**Search over share of Ta replaced by Nb for a target density of states near the Fermi level in TaCr2 (P6_3/mmc)**

At which share of Ta replaced by Nb does the density of states near the Fermi level of TaCr2 (P6_3/mmc) come to 0.92 states/eV per atom, within 0.01 states/eV per atom? Calculations with r2SCAN in the unnamed plane-wave code give the answer. Keep in mind that runs exist for 0, 25, 50, 75 and 100 % only.

Starting at 100 %, we obtain 0.95 states/eV per atom. The first run was made at an extreme setting, and the result was above the target. Only one side of the range is left to try. With 50 % the value is 0.89 states/eV per atom. A straight line through the last two runs reaches the target at about 75 %. The nearest setting available is 75 %, which gives 0.92 states/eV per atom. This is within the tolerance, so the search stops here.